Density of states near the Fermi level of crystals of the CdI2 type: locating a target value

Among 8 crystals of the CdI2 type, we look for one with a density of states near the Fermi level of 0.67 states/eV per atom, to within 0.02 states/eV per atom. Candidates are calculated one after another with r2SCAN+SOC in the unnamed plane-wave code. The candidates, with their known mean atomic mass:

| candidate | mean atomic mass (u) |
|---|---|
| Zr2N | 65.48 |
| Zr2C | 64.82 |
| W2C | 126.56 |
| Ti2N | 36.58 |
| Ti2C | 35.91 |
| Zr2S | 71.50 |
| Ta2C | 124.64 |
| Hf2N | 123.66 |

For crystals of the CdI2 type, earlier results indicate that the density of states near the Fermi level is mostly lower where the mean atomic mass is higher. The choice of candidates follows this trend. For Zr2N, the first candidate, the calculated density of states near the Fermi level is 0.90 states/eV per atom. The last result is too high, so the next candidate has a higher mean atomic mass: Hf2N, with 123.66 u. It gives 0.68 states/eV per atom. This crystal meets the target 0.67 states/eV per atom within the tolerance, so it is the one sought. The search ends after two runs.